Strain along the line at right angles to a shortest lattice vector under uniaxial stress as a control on the band gap of GaTe (single layer)

This search targets a band gap of 1.42 eV, within 0.01 eV, for GaTe (single layer). The variable is the strain along the line at right angles to a shortest lattice vector under uniaxial stress, and PBEsol calculations in GPAW supply each value. Runs are available at 0, +1, +2 and +3 % and at no other settings.

At 0 %, the first calculation yields 1.53 eV.

With the first run at the edge of the range and its value too high, every remaining candidate lies on one side. The search turns to +1 % and obtains 1.48 eV.

Drawing a straight line through the two latest results puts the target near +2.2 %. At +2 %, the closest setting on offer, the result is 1.42 eV.

With this result inside the tolerance, the search concludes.